Task for MgMoN2 (P6_3/mmc): tune the pressure until the volume per atom hits 9.19 Å³, within 0.03 Å³. All runs use PBEsol in VASP. We can run the calculations only at 0, 4, 8, 12 and 16 GPa.

We start at 0 GPa and get 9.56 Å³.

The current value is too high. Because pressure lowers the volume per atom, the search continues with 8 GPa and gets 9.29 Å³.

The linear estimate from the last two runs points to 11.0 GPa. We run at 12 GPa, the closest setting we have, and get 9.17 Å³.

That is within the tolerance. The search takes three runs in total.